Calculations with LDA in GPAW 26.7.0 are made for one candidate at a time, to find which of 11 single layers has an effective hole mass of 0.560 mₑ within 0.100 mₑ. Relaxation of the structures had been carried out beforehand with r2SCAN+D3(BJ). Earlier calculations give the following values of the minimum direct gap for the candidates.

```
candidate	minimum direct gap (eV)
GaSe	2.0
MgI2	4.1
HfSe2	1.3
CdCl2	3.9
MgCl2	4.4
ZnPS3	2.5
ZrHf4Se10	1.2
HfS2	1.9
GaInSe2	1.5
BiSb3Te5Se	0.9
Ga4TeSeS2	1.3
```

Earlier results for single layers show that a larger minimum direct gap mostly goes with a larger effective hole mass. This is used to guide the choice.

HfS2 is calculated first and yields 0.236 mₑ. This is too low, so a crystal with a larger minimum direct gap is taken next: ZnPS3, with 2.5 eV. It gives 0.466 mₑ. This crystal is therefore the one sought, and the search is ended.